### Crystals that contain chlorine: selection by minimum direct gap

Question: which of 14 crystals that contain chlorine has a minimum direct gap of 0.418 eV, within 0.100 eV? The minimum direct gap is calculated with PBEsol in VASP 6.6.1, one candidate at a time. Each candidate's formation energy, as found in earlier calculations, is given in the table.

```
candidate   structure  formation energy (eV/atom)
Na2HCl           R-3m                       -0.99
CaCl2        fluorite                       -2.42
Ca2BrCl3        P-6m2                       -2.20
Cu3AgCl4        P-43m                       -0.40
CaSnPbCl6        P312                       -1.52
Rb2LuTlCl6     P4/mmm                       -1.78
K4Br3Cl         Im-3m                       -1.83
Li4BrCl3       P4/mmm                       -1.55
LiAsCl6           R-3                       -0.79
Cs4ZnHgCl8         Pm                       -1.60
Cs3KIBrCl2     P4/mmm                       -1.84
K2PtCl6         Fm-3m                       -1.28
Cs2AgAuCl6     I4/mmm                       -1.15
Ca2PCl           R-3m                       -1.70
```

Guide: among crystals that contain chlorine, earlier results link a higher formation energy with a smaller minimum direct gap in most cases.

First candidate: K2PtCl6, with 1.696 eV. Since the value is too high, the next candidate has a higher formation energy: LiAsCl6, with -0.79 eV/atom. Result: 1.253 eV. The value exceeds the target, so the choice moves to a higher formation energy. Cu3AgCl4 (-0.40 eV/atom) gives 0.420 eV. This matches the target of 0.418 eV, so this crystal is the one sought. The search ends after three runs.